## Target band gap: candidates from crystals of space group P6_3/mmc

Aim: find among 11 crystals of space group P6_3/mmc one whose band gap is 2.45 eV, within 0.07 eV. Candidates are run one by one with PBE0@PBE in GPAW 26.7.0. The crystal structures had been relaxed beforehand with rev-vdW-DF2.

Each candidate's mean atomic mass is already on hand and is given in the table below.

```
candidate,mean atomic mass (u)
GaTe,98.66
WSe2,113.93
WS2,82.65
AlN,20.49
GaS,50.89
GaSe,74.35
WO2,71.95
MoS2,53.36
BN,12.41
MoSe2,84.63
GaN,41.87
```

Among crystals of space group P6_3/mmc, a higher mean atomic mass has mostly gone with a smaller band gap in earlier results. The search uses this as a guide.

First up is GaSe, which gives 2.26 eV. Since that is too low, WO2 is run next for its lower mean atomic mass (71.95 u). It gives 2.44 eV. This crystal meets the target of 2.45 eV, so no further candidates need checking.